## Searching films with (111) faces that contain fluorine for a given electron affinity

Here the task is to find, among 10 films with (111) faces that contain fluorine, a crystal whose electron affinity is 3.126 eV, with a tolerance of 0.200 eV. Each candidate is calculated separately with HSE06@PBE, running GPAW. The geometries used here come from an earlier relaxation with PBE, which is a different method.

Here is the band gap of each candidate, as found in earlier calculations.

```
candidate      crystal structure                     film  band gap (eV)
Cd3H2F4(111)                   –   10 Å, H at the surface           3.28
Ca2ClF3(111)                   –  13 Å, Cl at the surface           6.82
BaF2(111)               fluorite                   10.8 Å           8.04
Ca2HF3(111)                    –   13 Å, H at the surface           5.67
Cd3Br2F4(111)                  –  10 Å, Br at the surface           3.12
PbF2(111)               fluorite                   13.8 Å           5.66
CdF2(111)               fluorite                   19.0 Å           4.99
SrF2(111)               fluorite                    6.8 Å           8.25
Cd3Cl2F4(111)                  –  10 Å, Cl at the surface           4.14
CaF2(111)               fluorite                   15.9 Å           8.69
```

I rely on a pattern seen earlier for films with (111) faces that contain fluorine: those with a larger band gap mostly show a smaller electron affinity.

Starting with BaF2(111), I get 0.959 eV.

The value falls short, so I look for a smaller band gap and pick Ca2HF3(111), at 5.67 eV. Its result is 1.131 eV.

That is too low, so I turn to a crystal with a smaller band gap: Cd3H2F4(111), at 3.28 eV. It gives 3.128 eV.

That meets the target 3.126 eV within the tolerance, so the search ends with this crystal.